Problem: find the share of Sn replaced by Si for which the calculated density of Sn4Se7S (C2) lies within 0.050 g/cm³ of 3.738 g/cm³. Method: PET-MAD-S 1.6, in UPET 0.3.1. Only the following settings are available for runs: 0, 25, 50, 75 and 100 %.

We begin at 0 % and obtain 4.701 g/cm³. The result at the extreme setting exceeds the target, which leaves settings on a single side. Of these, 25 % is the next to run, and it returns 4.479 g/cm³. Not far enough yet. The next setting along the same direction is 50 %, and it gives 4.258 g/cm³. We moved in the right direction, but not far enough. The next run, at 100 %, gives 3.756 g/cm³. We have reached the target of 3.738 g/cm³ within the tolerance, which ends the search.